The task is to find the biaxial strain in its plane at which MoTeSe (single layer) has a band gap of 1.28 eV, within 0.04 eV. The runs use LDA in SIESTA. The calculations can be done at 0, +1.2, +2.4 and +4.8 % and at no other setting.

A first calculation at 0 % yields 1.40 eV. The first run used a setting at one end of the range. Its result was too high. Only settings on one side remain. The next run uses +2.4 % and gives 1.09 eV. From the last two runs, a straight line puts the target at about +0.9 %. At +1.2 % the value is 1.28 eV. That meets the tolerance, and the search stops after three runs.